Searching among crystals of four elements for a crystal with a target effective electron mass

The task is to find, among 13 crystals of four elements, one with an effective electron mass of 0.295 mₑ ± 0.020 mₑ. Candidates are calculated one after another with SOGGA in VASP.

Earlier calculations give the band gap for every candidate, as the following table shows.

| candidate | structure | band gap (eV) |
|---|---|---|
| Mg2Zn3TeSe4 | R3m | 0.490 |
| Al4SeC2S | I-4 | 1.253 |
| Zn3CdSeS3 | R3m | 1.469 |
| NaGa2AgSe4 | I-4 | 0.967 |
| NaGa2AgTe4 | I-4 | 0.754 |
| Ba2ScBiO6 | R-3 | 1.963 |
| Zn3HgSeS3 | R3m | 1.020 |
| Al3GaIn2N6 | P3m1 | 0.714 |
| Mg2GaAgSe4 | I-42m | 1.351 |
| ZnHg2PbTe4 | R3m | 0.302 |
| LaYV2O8 | I-4 | 2.776 |
| CaCu2GeSe4 | I-42m | 0.654 |
| YSc2InN4 | P4/mmm | 0.390 |

A guide for the search comes from earlier results for crystals of four elements. Within this group, a larger band gap mostly goes with a larger effective electron mass.

Al3GaIn2N6 is calculated first, and its effective electron mass is 0.172 mₑ. Since the value is too low, the next crystal should have a larger band gap. The choice is NaGa2AgSe4, at 0.967 eV, and it yields 0.120 mₑ. This runs against the rule of thumb: the result for NaGa2AgSe4 lies further from the target. The band gap is therefore not the only thing that matters, and the search proceeds. Because the last result falls short of the target, Al4SeC2S is taken next for its larger band gap of 1.253 eV. Its result is 0.301 mₑ. The deviation is within the tolerance. The crystal sought has therefore been found after three runs.